The question taken up next concerns AgSn2 (P6/mmm): which pressure gives it a mean nearest-neighbour distance of 2.97 Å, to within 0.01 Å? It is settled by calculations with r2SCAN in VASP. Calculations are available at 0, 2, 4 and 6 GPa and at no other settings.

We begin at 0 GPa, where the calculation yields 3.03 Å. So far the result is too high. It is known that pressure usually brings the atoms closer together, and this points the search toward 4 GPa. The value there is 2.97 Å. Since this falls within the tolerance, the search is complete.